# Selection of a crystal with a given minimum direct gap from sheets that contain sulfur

Sought is a crystal among 9 sheets that contain sulfur whose minimum direct gap is 1.014 eV (within 0.080 eV). Candidates are calculated one after the other with r2SCAN+rVV10, using the unnamed code.

From earlier calculations, the following values of mean nearest-neighbour distance are available for the candidates:

```
candidate              form  mean nearest-neighbour distance (Å)
Bi4Sb2Te8S         2 layers                                3.022
GaIn3Se3S          2 layers                                2.521
HgSO4          single layer                                1.586
MoS2               2 layers                                2.403
ZrSeS          single layer                                2.607
Li3ScGa2S6     single layer                                2.340
ZrSnS4             5 layers                                2.556
Li3Ga2InS6     single layer                                2.347
Bi2As2Te2SeS3  single layer                                2.628
```

Earlier results for sheets that contain sulfur show that those with a larger mean nearest-neighbour distance mostly have a smaller minimum direct gap. This was used to guide the choice of candidates.

A first calculation for GaIn3Se3S yields 1.621 eV.

The result is above the target. ZrSeS, whose mean nearest-neighbour distance is larger (2.607 Å), is calculated next, and 0.997 eV is obtained.

This crystal is therefore the one that was sought, and the search ends after two runs.